The aim is to find the biaxial strain in the (110) plane at which W (bcc) has a density of 19.76 g/cm³, within 0.02 g/cm³. The density is calculated with EAM in LAMMPS. Calculations are available only at -1.5, -1, -0.5 and 0 %.

The first run, at −1 %, gives 19.97 g/cm³. So far the value is too high. The next setting, 0 %, is chosen on the side indicated by the fact that stretching a crystal usually lowers its density, and it gives 19.72 g/cm³. The runs at −1 % and 0 % lie on either side of the target. At −0.5 %, between them, the value is 19.84 g/cm³. The results for −0.5 % and 0 %, two neighbouring settings, lie on either side of 19.76 g/cm³ and both miss the tolerance. The best available setting is 0 %, giving 19.72 g/cm³. By linear interpolation, the target corresponds to approximately −0.17 %.

The complete sequence of runs described above is given in the following table.

| strain (%) | density (g/cm³) |
|---|---|
| −1 | 19.97 |
| 0 | 19.72 |
| −0.5 | 19.84 |